Target: a shear modulus of 94.33 GPa (tolerance 3.00 GPa) for Mo (bcc), to be reached by adjusting the share of Mo replaced by V. Method PET-OMAD-S, code UPET. Runs are possible at 0, 25, 50 and 75 % only.

The search begins at 50 %, which gives 50.91 GPa. Too low. To find the direction, a second run follows at 25 %, giving 82.58 GPa. The direction was right, but the step was too short. Continuing to 0 % gives 92.32 GPa. This matches the target within tolerance. Three runs in total.

For reference, the runs described so far, in the order they were made:

| share replaced (%) | shear modulus (GPa) |
|---|---|
| 50 | 50.91 |
| 25 | 82.58 |
| 0 | 92.32 |